Among 10 crystals of space group P4/mmm that contain oxygen, one with a minimum direct gap of 1.929 eV to within 0.090 eV is sought. Each candidate in turn is calculated with PBE in PySCF. All structures used here had first been relaxed with PBEsol.

The mean atomic mass of each candidate is already known and is listed below.

| candidate | mean atomic mass (u) |
|---|---|
| BaCaHf2O6 | 63.0 |
| KYSn2O6 | 46.1 |
| BaHf2SnO6 | 70.9 |
| Ba2TiSnO6 | 53.7 |
| Ba2NbAlO6 | 49.1 |
| KLuSn2O6 | 54.7 |
| CaCdO2 | 46.1 |
| SrTi2SnO6 | 39.8 |
| CaHf2SnO6 | 61.2 |
| SrHf2SnO6 | 65.9 |

The choice of candidates rests on earlier results for crystals of space group P4/mmm that contain oxygen: in these, a higher mean atomic mass usually comes with a larger minimum direct gap.

The calculation for the first candidate, SrHf2SnO6, yields 3.057 eV. The result is too high. The next candidate therefore has a lower mean atomic mass: KLuSn2O6, at 54.7 u, which gives 1.900 eV. The value matches 1.929 eV within the tolerance, so this is the crystal sought.